# Finding the biaxial strain in the (001) plane that gives SrSiO3 (cubic perovskite) a chosen minimum direct gap

Aim: find the biaxial strain in the (001) plane at which SrSiO3 (cubic perovskite) has a minimum direct gap of 4.507 eV, within 0.010 eV. Method: rSCAN, run in GPAW. No setting other than -1.5, -1, -0.5 and 0 % can be run.

The first run, at 0 %, gives 4.349 eV. -1 % comes next and gives 4.507 eV. The opening run, made at the end of the range, came out too low, which left only one direction to search. This lies close enough to the target of 4.507 eV, and the search stops after two runs.